Which of 12 crystals of space group Imm2 has a volume per atom of 10.35 Å³, within 0.70 Å³? Candidates are calculated one at a time with SevenNet-l3i5+D3(BJ) in SevenNet.

The mean atomic mass of each candidate is already known and is listed below.

```
candidate  mean atomic mass (u)
MgSc2PbO6                 41.74
YScAl3N5                  28.48
Al2GaSb3                  81.49
Si3Sn3N8                  39.46
Zn4CdSe4S                 72.19
BaSrTi2O6                 41.67
YScInN3                   48.45
Al2GaBi3                 125.10
SrCaSn2O6                 46.11
Al2GaAs3                  58.08
Al2GaP3                   36.10
BaCaTi2O6                 36.91
```

Among crystals of space group Imm2, a higher mean atomic mass has mostly gone with a larger volume per atom in earlier results, so the choice is made with that in mind.

1. The search starts with Zn4CdSe4S, whose volume per atom comes out at 23.16 Å³.
2. Above target, so the next pick is Al2GaP3, whose mean atomic mass, 36.10 u, is lower. Result: 20.18 Å³.
3. The result lies above the target, so the search moves to a lower mean atomic mass. YScAl3N5, at 28.48 u, gives 10.29 Å³.

Close enough to 10.35 Å³. This crystal is the one, found after three runs.